### Finding a crystal with a target effective electron mass among crystals that contain gallium

Suppose we need an effective electron mass of 0.065 mₑ, within 0.010 mₑ, and have 9 crystals that contain gallium to choose from. Using PBEsol in SIESTA, we calculate the effective electron mass of one candidate after another. Here is the band gap of each candidate, as found in earlier calculations.

```
candidate,structure,band gap (eV)
ScGaO3,R3,4.0
Ga2InP3,P3m1,1.0
Li2AlGaSe4,Pc,2.4
AlGaSbAs,R3m,0.4
Ga2CdSiAs4,I-42m,0.3
Y2AlGaO6,P-6m2,2.9
BeGaAgS3,P-1,2.0
Ga2InBN4,Cm,1.1
GaAuSiSe4,I-4,1.1
```

Earlier results for crystals that contain gallium show that those with a larger band gap mostly have a larger effective electron mass. We use this to guide the choice.

Candidate one is BeGaAgS3, and its effective electron mass is 0.240 mₑ.

Too high. We pick a crystal with a smaller band gap, Ga2CdSiAs4 (0.3 eV), and get 0.028 mₑ.

A linear estimate from the last two results points to a band gap near 0.6 eV. The closest remaining candidate is AlGaSbAs, at 0.4 eV, which gives 0.070 mₑ.

That matches 0.065 mₑ closely enough, and we have found our crystal.